To find which of 9 crystals that contain zinc reaches a product of resistivity and mean free path of 14.598 ×10⁻¹⁶ Ω m² within 0.300 ×10⁻¹⁶ Ω m², the product of resistivity and mean free path is calculated for one candidate after another with PBEsol in the unnamed code.

Earlier calculations give the Fermi velocity of each candidate:

| candidate | mean Fermi velocity (×10⁵ m/s) |
|---|---|
| Zn3Pt (P-6m2) | 7.54 |
| Zn2CuPd (P4/mmm) | 8.65 |
| ZnIn2 (fluorite) | 13.39 |
| MgScZn2 (Heusler) | 7.04 |
| TiZn3 (Fm-3m) | 3.58 |
| Mg2Zn (antifluorite) | 9.24 |
| ZnAu3 (Cmmm) | 9.55 |
| TiZn3 (Cu3Au type) | 3.66 |
| ZnPt (WC type) | 7.12 |

Trend from earlier results, limited to crystals that contain zinc: higher Fermi velocity, mostly smaller product of resistivity and mean free path. Candidates are picked accordingly.

1. The search starts with ZnPt, which gives 7.385 ×10⁻¹⁶ Ω m².
2. To bring the value up, TiZn3 (Fm-3m) is taken next, with a lower Fermi velocity of 3.58 ×10⁵ m/s. It gives 15.207 ×10⁻¹⁶ Ω m².
3. Joining the last two results by a straight line, the target corresponds to a Fermi velocity near 3.86 ×10⁵ m/s. Next is TiZn3 (Cu3Au type), at 3.66 ×10⁵ m/s, giving 9.002 ×10⁻¹⁶ Ω m².

The search stops here with no match. For the Fermi velocity, the results so far and the search rule give a range of 3.58 ×10⁵ m/s to 3.66 ×10⁵ m/s, which contains no untried candidate. In total, three runs were made, and the closest was TiZn3 (Fm-3m) with 15.207 ×10⁻¹⁶ Ω m².